The following question is considered: which of 9 crystals that contain aluminium has a band gap of 2.0 eV, within 0.1 eV? The band gap is obtained with evGW0@PBEsol in VASP 6.6.1, one candidate after another. The geometries had been obtained in advance by relaxation with PBEsol. The following table gives the mean atomic mass of the candidates, which is available before any calculation is made.

| candidate | structure | mean atomic mass (u) |
|---|---|---|
| GaAlP2 | P3m1 | 39.7 |
| AlGaAsP | R3m | 50.7 |
| AlGa2Au3O6 | C2/m | 71.1 |
| Al3Ga3SbAs3P2 | Cm | 58.2 |
| AlGaSbAs | R3m | 73.3 |
| AlGa2Ag3O6 | C2/m | 48.8 |
| Al3Ga3Sb2As3P | Cm | 65.8 |
| Li3AlGa2O6 | P-31m | 23.6 |
| Al3InP4 | Amm2 | 40.0 |

Among crystals that contain aluminium, earlier results indicate that the band gap is mostly smaller where the mean atomic mass is higher. The candidates are selected with this in mind. As the first candidate, Al3Ga3Sb2As3P is taken. Its band gap comes out as 1.3 eV. Since the value falls short of the target, a candidate with a lower mean atomic mass is chosen, namely AlGaAsP (50.7 u). The calculation yields 2.0 eV. The target of 2.0 eV is met within the tolerance, and the search among the crystals ends here.